For ZrC (rock salt), the mean nearest-neighbour distance should reach 2.2898 Å, give or take 0.0020 Å. The setting varied is the pressure, and each run uses PBEsol in VASP. Runs are available only at the following settings: 0, 4, 8, 12 and 16 GPa.

The first run, at 0 GPa, gives 2.3359 Å. The value so far is too high. Since pressure usually brings the atoms closer together, the next setting to try is 8 GPa, and it gives 2.3112 Å.

A straight line through the last two runs reaches the target at about 14.9 GPa. The nearest available setting is 16 GPa, which gives 2.2895 Å. This result is close enough to the target of 2.2898 Å, and the search stops after three runs.